The aim was to find which of 13 crystals that contain cobalt had a maximum atomic spin moment of 1.028 μB, within 0.060 μB. The maximum atomic spin moment was calculated with WC in SIESTA for one candidate at a time. These calculations were performed on structures relaxed in advance with PBE. The following table records the density of states near the Fermi level of the candidates, taken from calculations made earlier.

<table>
<tr><th>candidate</th><th>structure</th><th>DOS within 0.2 eV of the Fermi level (states/eV per atom)</th></tr>
<tr><td>LaCoPO</td><td>P4/nmm</td><td>0.327</td></tr>
<tr><td>FeCoNiRe</td><td>Pmmm</td><td>1.356</td></tr>
<tr><td>Al2CoCu</td><td>R3m</td><td>0.774</td></tr>
<tr><td>CoNi3Pd2</td><td>Amm2</td><td>1.380</td></tr>
<tr><td>Hf2CoNi3Si4</td><td>C222</td><td>0.559</td></tr>
<tr><td>Al2CoCuRu2</td><td>Cmmm</td><td>0.833</td></tr>
<tr><td>LaCoO3</td><td>R-3c</td><td>0.805</td></tr>
<tr><td>Hf3Co3Si2Ge</td><td>P-62m</td><td>0.674</td></tr>
<tr><td>FeCoNiPb</td><td>F-43m</td><td>1.273</td></tr>
<tr><td>LaCo5</td><td>P6/mmm</td><td>1.658</td></tr>
<tr><td>TiAl4Co2Mo</td><td>Pmm2</td><td>0.902</td></tr>
<tr><td>Fe3CoB4</td><td>Pm</td><td>0.684</td></tr>
<tr><td>AlInCo4Ru2</td><td>R-3m</td><td>0.709</td></tr>
</table>

Among crystals that contain cobalt, a higher density of states near the Fermi level had been found mostly to go with a larger maximum atomic spin moment in earlier results. The search made use of this trend.

The first candidate was CoNi3Pd2, whose maximum atomic spin moment came out as 1.950 μB. To lower the result, a candidate with a lower density of states near the Fermi level was selected, namely TiAl4Co2Mo (0.902 states/eV per atom). It gave 1.023 μB. The crystal was therefore the one sought, and the search concluded.